A crystal with a Young's modulus of 351.18 GPa, to within 10.00 GPa, is to be found among 13 crystals that contain molybdenum. Each candidate is calculated in turn with PET-OMat-S in UPET 0.3.1.

Listed below, for each candidate, is the volume per atom as obtained in earlier calculations.

```json
[
  {"candidate": "CuIrMo2", "structure": "Pmm2", "volume per atom (Å³)": 14.45},
  {"candidate": "ZrHf2MoO8", "structure": "Amm2", "volume per atom (Å³)": 11.04},
  {"candidate": "WMoGe", "structure": "R3m", "volume per atom (Å³)": 16.00},
  {"candidate": "Ta3WMo2N6", "structure": "P3", "volume per atom (Å³)": 11.20},
  {"candidate": "TiV3Mo8", "structure": "P-4m2", "volume per atom (Å³)": 16.43},
  {"candidate": "Ta3CrMo2N6", "structure": "C2/m", "volume per atom (Å³)": 10.20},
  {"candidate": "CrMoB4", "structure": "P-6m2", "volume per atom (Å³)": 8.55},
  {"candidate": "CrMoSi2", "structure": "P2_1", "volume per atom (Å³)": 13.40},
  {"candidate": "Ta4Co2WMo", "structure": "P4/mmm", "volume per atom (Å³)": 15.77},
  {"candidate": "Ti4MoN5", "structure": "R-3m", "volume per atom (Å³)": 9.70},
  {"candidate": "WMoSi4", "structure": "P2_1/m", "volume per atom (Å³)": 13.62},
  {"candidate": "TlMo6Te8", "structure": "R-3", "volume per atom (Å³)": 26.19},
  {"candidate": "NiCu2Ru3Mo2", "structure": "C222", "volume per atom (Å³)": 13.44}
]
```

A trend known from earlier results for crystals that contain molybdenum was used: a larger volume per atom mostly goes with a lower Young's modulus.

First, WMoGe is calculated, giving a Young's modulus of 168.23 GPa. A crystal with a smaller volume per atom is required, as the last value is too low. Ti4MoN5, whose volume per atom is 9.70 Å³, yields 345.18 GPa. The target of 351.18 GPa is matched within the tolerance by this crystal, and the search was closed after two runs.